Biaxial strain in the (100) plane as a means of setting the density of Ni2Pt2Si3Ge (Pm)

The aim here is to find the biaxial strain in the (100) plane for which Ni2Pt2Si3Ge (Pm) has a density of 9.59 g/cm³, within 0.01 g/cm³, using PET-OMat-S calculations in UPET. Runs are limited to -1.6, -0.8, 0, +0.8 and +1.6 %, and no intermediate settings are available.

We begin at -1.6 %, which gives 9.85 g/cm³. Physically, stretching a crystal usually lowers its density. As the value so far is too high, the next run was made with -0.8 %, which yields 9.79 g/cm³.

The last two results define a straight line that meets the target at about +1.87 %. At +1.6 %, the nearest setting available, the value is 9.59 g/cm³. The result is within the tolerance of the target value, so no further runs are needed.